For Hf5NbC6 (C2/m), the biaxial strain in the (001) plane is varied until the in-plane stress is 6.154 GPa within 1.000 GPa. All runs use r2SCAN in VASP 6.6.1. Runs are possible only at the following settings: -2, -1, +1 and +2 %.

At −2 % the result is −12.872 GPa. So far the result is too low, and because more stretching needs more tensile stress, the search moves to −1 %: −6.207 GPa.

By a straight line through the last two runs, the target lies near +0.9 %. At +1 %, the nearest available setting, the result is 5.766 GPa. That is close enough to the target, so the search stops here.